The search covers 11 crystals of space group Fmm2 and seeks a Young's modulus of 112.89 GPa, within 4.00 GPa. Each step is one PBE calculation in VASP.

Earlier calculations give the mean nearest-neighbour distance of each candidate:

| candidate | mean nearest-neighbour distance (Å) |
|---|---|
| Be6BiAsP2 | 2.2642 |
| ZnCd3Te2Se2 | 2.6306 |
| Mg2Zn2TeSe3 | 2.5488 |
| Ca2Cd2SbAsI2 | 2.8040 |
| MgZnCd2Se2S2 | 2.4735 |
| Si3Ge | 2.3790 |
| Al2GaInSb2As2 | 2.5827 |
| Zn3CdTe2Se2 | 2.5762 |
| Na3SbSe2S2 | 2.6145 |
| Al3GaSb2As2 | 2.5585 |
| Si3Sn | 2.4326 |

For crystals of space group Fmm2, a larger mean nearest-neighbour distance has mostly gone with a lower Young's modulus in earlier results, and the choice follows this.

For Be6BiAsP2, the first candidate, the Young's modulus is 127.76 GPa. The value exceeds the target, so the choice moves to a larger mean nearest-neighbour distance. Si3Ge (2.3790 Å) gives 112.13 GPa. This matches the target of 112.89 GPa, so this crystal is the one sought. The search ends after two runs.